The search covers 12 sheets that contain gallium, looking for a minimum direct gap of 1.570 eV give or take 0.050 eV. Each candidate is calculated in turn, with PBE+D3(BJ) in VASP 6.6.1.

Values of mean nearest-neighbour distance for the candidates come from earlier calculations and are given below.

```json
[
  {"candidate": "AlGaO3", "form": "single layer", "mean nearest-neighbour distance (Å)": 1.832},
  {"candidate": "GaSbSe2S", "form": "parallel, Se over Se", "mean nearest-neighbour distance (Å)": 2.627},
  {"candidate": "Ga2Sb4Te3Se6", "form": "single layer", "mean nearest-neighbour distance (Å)": 2.670},
  {"candidate": "GaAgBr4", "form": "single layer", "mean nearest-neighbour distance (Å)": 2.597},
  {"candidate": "Ga2SeS", "form": "parallel, S over Ga", "mean nearest-neighbour distance (Å)": 2.409},
  {"candidate": "GaInSe3", "form": "single layer", "mean nearest-neighbour distance (Å)": 2.505},
  {"candidate": "GaSe", "form": "parallel, Se over a hollow", "mean nearest-neighbour distance (Å)": 2.462},
  {"candidate": "Ga2In2TeSe3", "form": "2 layers", "mean nearest-neighbour distance (Å)": 2.545},
  {"candidate": "ZnGa2S4", "form": "single layer", "mean nearest-neighbour distance (Å)": 2.283},
  {"candidate": "Ga4N3Cl3", "form": "2 layers", "mean nearest-neighbour distance (Å)": 1.969},
  {"candidate": "AlGaIn2Se6", "form": "2 layers", "mean nearest-neighbour distance (Å)": 2.497},
  {"candidate": "GaTlSeS", "form": "single layer", "mean nearest-neighbour distance (Å)": 2.539}
]
```

Earlier results for sheets that contain gallium show that those with a larger mean nearest-neighbour distance mostly have a smaller minimum direct gap. This guides the choice here, though the rule is drawn from sheets that contain gallium only. Starting with ZnGa2S4, the result is 1.378 eV. That is too low, so next comes a crystal with a smaller mean nearest-neighbour distance: Ga4N3Cl3, at 1.969 Å. It gives 1.609 eV. This is the crystal in question, and the search ends.